Our task is to find, among 10 crystals that contain gallium, a crystal whose effective hole mass is 0.128 mₑ, within 0.020 mₑ. We use TASK in VASP 6.6.1 and calculate one candidate after another. Before these calculations, the crystal structures had been relaxed with a different method, PBEsol. Earlier calculations give us the band gap of every candidate, listed here:

| candidate | band gap (eV) |
|---|---|
| Al2Ga3InSb3As3 (P1) | 0.76 |
| GaAgHg2Te4 (I-4) | 0.38 |
| GaInHgTe4 (I-4) | 1.50 |
| GaInCdTe4 (I-4) | 1.86 |
| AlGa3In2Sb3As3 (P1) | 0.62 |
| MgGaInTe4 (I-4) | 1.97 |
| NaGaS2 (I-42d) | 4.62 |
| GaCuHg2Te4 (I-4) | 0.37 |
| CaGaInTe4 (I-4) | 1.51 |
| GaAuS2 (I-42d) | 0.91 |

To choose well, we use what earlier results show for crystals that contain gallium, namely that a larger band gap mostly comes with a larger effective hole mass.

1. For GaCuHg2Te4, the first one we try, the effective hole mass is 0.088 mₑ.
2. That is too low, so next we try a crystal with a larger band gap: AlGa3In2Sb3As3, whose band gap is 0.62 eV. It gives 0.115 mₑ.

So this is the crystal we were looking for, and the search stops here after two runs.